We looked for a crystal with a density of 5.282 g/cm³, give or take 0.100 g/cm³, among 10 crystals of three elements. Candidates were calculated one by one with SevenNet-l3i5 in SevenNet 0.13.0. Here is the mean atomic mass of every candidate, known beforehand:

| candidate | mean atomic mass (u) |
|---|---|
| LiFeAs (P4/nmm) | 45.9 |
| Al2CuRu (P4/mmm) | 54.6 |
| MnRh2O4 (spinel) | 46.4 |
| Hf2TiSe6 (Immm) | 97.6 |
| Ga2PN (P3m1) | 46.1 |
| MgHf2O5 (Cmcm) | 57.7 |
| MgRhP2 (R3m) | 47.3 |
| Rb2Sn2O5 (P4/mmm) | 54.3 |
| TiNiGe2 (Pmn2_1) | 63.0 |
| PdPtSi (Pm) | 109.9 |

For crystals of three elements, earlier results point to a rule: a higher mean atomic mass usually means a higher density. That guides the choice of candidates.

1. A first calculation for MgRhP2 gives a density of 3.798 g/cm³.
2. The result is below the target, so the next candidate should have a higher mean atomic mass. MgHf2O5, with 57.7 u, comes out at 7.107 g/cm³.
3. A linear estimate from the last two results points to a mean atomic mass of about 52.0 u. The closest remaining candidate is Rb2Sn2O5, at 54.3 u, and it gives 5.328 g/cm³.

This is the crystal the search was after, found after three runs.